For TiO2 (anatase), where does the energy above the undeformed crystal hit 2.4 meV/atom, to within 0.3 meV/atom, as we vary the uniaxial strain along z? We find out with PBE in the unnamed code. We're limited here, because the only settings available for a run are -3, -2.4, -1.8, -1.2 and −0.6 %.

We start at −3 %, which gives 6.3 meV/atom.

The value so far is too high, and since the energy rises as the crystal is deformed further, the next setting to try is −1.8 %, which gives 2.3 meV/atom.

That result is within the tolerance, and the search ends.